Calculations with PBEsol in VASP 6.6.1 were used to find at which pressure the maximum zone-centre phonon frequency without LO shift of CoSi (P2_13) came to 451.88 cm⁻¹, within 0.90 cm⁻¹. Runs were possible only at 0, 1.5, 3 and 4.5 GPa.

At 4.5 GPa, the first result was 454.13 cm⁻¹.

The value from the first run, made at the edge of the available settings, was too high. This left settings on one side only. 1.5 GPa came next and gave 445.31 cm⁻¹.

With the target between the values at 1.5 GPa and 4.5 GPa, the next setting was 3 GPa, which gave 449.76 cm⁻¹.

No setting met the target. The target of 451.88 cm⁻¹ lay between the results for the neighbouring settings 3 GPa and 4.5 GPa, but neither result was within the tolerance. The closest was 3 GPa, with 449.76 cm⁻¹. A straight line between the two results reaches the target at about 3.7 GPa.

The following table records every run described above, in order of execution.

```
pressure (GPa),"max. phonon at Γ, no LO shift (cm⁻¹)"
4.5,454.13
1.5,445.31
3,449.76
```